Finding the biaxial strain in the (001) plane that gives In3Sb2As (Imm2) the wanted density

Here we search for the biaxial strain in the (001) plane that gives In3Sb2As (Imm2) a density of 5.60 g/cm³, within 0.01 g/cm³. Each run is a calculation with PET-OMAD-S in UPET 0.3.1. One practical point before we go on: calculations can be done only at 0, +0.75, +1.5 and +2.25 %.

We start at 0 % and get 5.67 g/cm³. Our result is too high, so we need to move the setting. We know that stretching a crystal usually lowers its density. That points us to +1.5 %, which gives 5.60 g/cm³. We have hit the target of 5.60 g/cm³ closely enough, so no more runs are needed. In total the search took two runs.